The question is which of 8 crystals of space group Pm has a band gap of 5.092 eV, within 0.060 eV. The band gap is calculated for one candidate at a time with PBEsol in VASP 6.6.1. For each candidate, mean nearest-neighbour distance is already known from earlier calculations and is listed here:

```
candidate,mean nearest-neighbour distance (Å)
Al7InSb3As2P3,2.4494
Na8Tl2Br2Cl3F5,2.4671
Li4H8BrCl3O4,1.4317
ZrSi2GeO8,1.8399
ZnCd2HgSe4,2.5461
MgZn4Cd3O8,2.0147
Nb3IrSi4,2.4867
Fe9CoPdPt,2.4560
```

For crystals of space group Pm, earlier results show that a larger mean nearest-neighbour distance mostly goes with a smaller band gap. This was used to guide the choice.

1. The search begins with Al7InSb3As2P3. Its band gap comes out as 0.427 eV.
2. The value is too low. A candidate with a smaller mean nearest-neighbour distance, Li4H8BrCl3O4 at 1.4317 Å, was calculated next and yields 5.079 eV.

This is therefore the crystal that was being looked for, with the target of 5.092 eV met within tolerance.